Finding a crystal with a chosen mean nearest-neighbour distance among crystals of space group Imma

Here we ask which of 12 crystals of space group Imma comes within 0.040 Å of a mean nearest-neighbour distance of 2.619 Å. Calculations with vdW-DF-cx in SIESTA 5.4.2 are run for one candidate after another. For every candidate, the mean atomic mass is known in advance and listed below.

| candidate | mean atomic mass (u) |
|---|---|
| LaYI2O2 | 86 |
| CrWO6 | 41 |
| MgAlGaO4 | 26 |
| WMoO6 | 47 |
| LaGaO3 | 51 |
| KPbBi | 152 |
| BaZrO3 | 55 |
| K2Li2SeS | 34 |
| Bi2BrClO2 | 94 |
| SrZrO3 | 45 |
| ZnAlGaO4 | 32 |
| CrFe2O4 | 33 |

Earlier results show that, for crystals of space group Imma, the mean nearest-neighbour distance is mostly larger where the mean atomic mass is higher. This is the rule we use to pick candidates.

1. We begin with SrZrO3, which gives 2.178 Å.
2. The value lies below the target, so we turn to LaYI2O2, whose mean atomic mass of 86 u is higher. It comes out at 2.643 Å.

This is the crystal we were looking for.